The task is to pick out, from 15 crystals that contain silicon, a crystal whose minimum direct gap is 2.8 eV within 0.2 eV. Each candidate is calculated in turn with TM, using VASP.

Earlier calculations give the mean nearest-neighbour distance for every candidate, as follows:

| candidate | mean nearest-neighbour distance (Å) |
|---|---|
| Si3SnO8 (Cmmm) | 1.810 |
| Hf3SiO8 (Immm) | 1.911 |
| SrSiAs2 (I-42d) | 2.542 |
| Si2N2O (Cmc2_1) | 1.670 |
| SiGe3 (P3m1) | 2.401 |
| LaSiO (R-3m) | 2.402 |
| LuSiO (R-3m) | 2.263 |
| TiSi3O8 (Cmmm) | 1.797 |
| MgSiO3 (Cmcm) | 1.850 |
| Li2SiTe3 (Imm2) | 2.558 |
| Hf2SiSnO8 (Immm) | 1.908 |
| GeSiO3 (cubic perovskite) | 1.937 |
| AlSiCN (P3m1) | 1.845 |
| SiC (wurtzite) | 1.878 |
| CaSiAs2 (I-42d) | 2.490 |

For crystals that contain silicon, earlier results suggest that the mean nearest-neighbour distance and the minimum direct gap mostly move in opposite directions: a larger mean nearest-neighbour distance tends to mean a smaller minimum direct gap. I chose the candidates with this in mind. First came SiGe3. Its minimum direct gap came out at 0.2 eV. Too low, so the search moved to a smaller mean nearest-neighbour distance. The next candidate, Hf3SiO8 with 1.911 Å, gave 2.7 eV. Since that is close enough to 2.8 eV, this crystal is the one the search was meant to find, and the search ends after two runs.